# Which of the crystals of three elements has the wanted density

Here, 17 crystals of three elements are candidates, and the task is to find one whose density is 2.68 g/cm³, within 0.30 g/cm³. Density is calculated for each in turn with PBE in the unnamed code.

The mean atomic mass of each candidate is already known and is listed below.

\begin{tabular}{lrr}
\hline
candidate & structure & mean atomic mass (u) \\
\hline
Zn4BeO & P-6m2 & 47.8 \\
MgPtS3 & Amm2 & 63.1 \\
ScBBr6 & P4/mnc & 66.9 \\
K2Sc4Si & P6/mmm & 40.9 \\
Pt6IrGe & Fm-3m & 179.4 \\
PdPtSe2 & P4\_2/m & 114.9 \\
Cd3Hg2S5 & R3m & 89.9 \\
AlB2P3 & P31m & 23.6 \\
AgSi2As3 & P6/mmm & 64.8 \\
MgB2H8 & P4\_2nm & 4.9 \\
MgZn4Te & I4/mmm & 68.9 \\
Sr2MgTe3 & I4/mmm & 97.1 \\
RbPd4N3 & P4mm & 69.1 \\
YAl3N4 & Cmmm & 28.2 \\
Mg3Te2O & P4mm & 57.4 \\
In2SiS & P4/mmm & 72.4 \\
Ga2SeS2 & P6/mmm & 56.5 \\
\hline
\end{tabular}

The choice is guided by earlier results for crystals of three elements: those with a higher mean atomic mass mostly have a higher density.

Starting with PdPtSe2, the density comes out as 9.27 g/cm³. Since the result is too high, Ga2SeS2 is chosen for its lower mean atomic mass (56.5 u). It gives 3.56 g/cm³. Drawing a straight line through the last two results points to a mean atomic mass of about 47.5 u. Zn4BeO, with 47.8 u, is nearest among those left and gives 5.48 g/cm³. Zn4BeO moved the result away from the target. Mean atomic mass is evidently not the only factor, and the search continues. YAl3N4 follows, as its mean atomic mass of 28.2 u is lower and the last result was too high. The result is 4.62 g/cm³. MgB2H8 follows, as its mean atomic mass of 4.9 u is lower and the last result was too high. The result is 0.93 g/cm³. From a linear estimate through the last two results, the target lies near a mean atomic mass of 16.0 u. The closest remaining candidate is AlB2P3, at 23.6 u, giving 2.68 g/cm³. This matches the target of 2.68 g/cm³ within the tolerance, and after six runs the crystal sought has been found.